Exercise: setting the mean nearest-neighbour distance of CoNi3Si8 (Pm-3m) by changing the biaxial strain in the (111) plane

Using PBE in VASP, we search for the biaxial strain in the (111) plane at which the mean nearest-neighbour distance of CoNi3Si8 (Pm-3m) equals 2.321 Å within 0.001 Å. The available runs cover -1.5, -1, -0.5 and 0 %, and no other settings.

At -1 %, the first calculation gives 2.317 Å. The current value is too low. We know that stretching a crystal usually moves its atoms apart. That points to 0 % as the next setting, and it gives 2.329 Å. The linear estimate from the last two runs is about -0.67 %. Of the available settings, -0.5 % is nearest. It gives 2.323 Å. The target of 2.321 Å sits between the results for -1 % and -0.5 %, but no setting lies between these two, and neither result is within the tolerance. The closest is -0.5 %, with 2.323 Å. A straight line through both results hits the target at about -0.67 %.